The task is to find the biaxial strain in the (0001) plane that gives ZnS (wurtzite) a density of 3.911 g/cm³. The result may differ from the target by 0.006 g/cm³. Each run uses PBE in VASP. Calculations are available only at -0.75, 0, +0.75 and +1.5 %.

The search starts at 0 %. The result is 3.999 g/cm³. The current value is too high. From physics, stretching a crystal usually lowers its density. The search therefore moves to +0.75 %. This run gives 3.957 g/cm³. The last two runs define a straight line. That line meets the target at about +1.57 %. The next run is at the nearest available setting, +1.5 %, and gives 3.915 g/cm³. That meets the target of 3.911 g/cm³. No further runs are needed.